Search for the share of S replaced by Te that yields a target band gap in HfSnSe2S2 (C2)

The share of S replaced by Te required for the band gap of HfSnSe2S2 (C2) to reach 0.92 eV, within a tolerance of 0.04 eV, is located by a series of r2SCAN runs in VASP. Calculations were restricted to 0, 25, 50, 75 and 100 %.

A value of 0.79 eV results from the initial calculation at 75 %.

As this value lies below the target and the direction of change is not yet known, a second run is performed at 25 %, giving 1.09 eV.

Linear estimation based on the last two runs gives a setting of about 53 %. The run at 50 %, the closest available, results in 0.93 eV.

This result is within the tolerance, so the search was concluded.